# Finding the pressure that gives ZrHfSiO6 (P2) the wanted density

At what pressure does ZrHfSiO6 (P2) reach a density of 3.54 g/cm³, within 0.01 g/cm³? To find out, I run calculations with PBEsol in SIESTA 5.4.2. The calculations can be set up at 0, 0.5, 1, 1.5 and 2 GPa, and at no other settings.

First run: at 0 GPa, the value is 3.52 g/cm³. So far the result is too low. It is known that pressure raises the density. That points to 0.5 GPa as the next setting, and it gives 3.54 g/cm³. This lies within the tolerance of the target, so the search ends here.